At which share of Se replaced by S does the longitudinal speed of sound of PbSe (rock salt) reach 3.309 km/s, within 0.020 km/s? This section answers the question with PBE calculations in GPAW. Keep in mind that the settings are fixed in advance. Only 0, 25, 50, 75 and 100 % can be used.

The first run, at 100 %, gives 3.525 km/s. The first run was made at an extreme setting, and the result was above the target. This leaves settings on one side only. We therefore try 75 % next and obtain 3.434 km/s. A straight line through the last two runs reaches the target at about 41 %. The nearest available setting is 50 %, which gives 3.352 km/s. Since the last step fell short of the target, we go on to 25 %. The result is 3.276 km/s. Neither 25 % nor 50 % gives a result within the tolerance, although 3.309 km/s lies between their results and no setting exists between them. Of the two, 25 % is closer, with 3.276 km/s. If we draw a straight line between the two results, it meets the target at about 36 %.